This brief records a search among 10 crystals of the Cu3Au type for an elastic constant C44 of 66 GPa (tolerance 4 GPa). Each candidate is calculated in turn with VASP at the PBE level.

Earlier calculations provide the mean nearest-neighbour distance for every candidate, as given in the following table.

| candidate | mean nearest-neighbour distance (Å) |
|---|---|
| CuPt3 | 2.754 |
| AlCo3 | 2.527 |
| InCd3 | 3.240 |
| Pd3Ir | 2.768 |
| ScIn3 | 3.210 |
| Co3Pd | 2.578 |
| YIn3 | 3.290 |
| LaIn3 | 3.390 |
| Ag3Pt | 2.890 |
| Pt3Sn | 2.871 |

For crystals of the Cu3Au type, previous results indicate that the elastic constant C44 is mostly lower where the mean nearest-neighbour distance is larger. The choice of candidates is guided accordingly.

The first result, for Pd3Ir, is 112 GPa. The value lies above the target. Moving to a larger mean nearest-neighbour distance, the next choice is ScIn3 (mean nearest-neighbour distance: 3.210 Å), with the result 21 GPa. The straight line through the two most recent results reaches the target near a mean nearest-neighbour distance of 2.991 Å. Ag3Pt, with 2.890 Å, is the closest candidate left. Its result is 51 GPa. The value lies below the target. Moving to a smaller mean nearest-neighbour distance, the next choice is Pt3Sn (mean nearest-neighbour distance: 2.871 Å), with the result 68 GPa. With this result inside the tolerance, the crystal is identified and the search stops.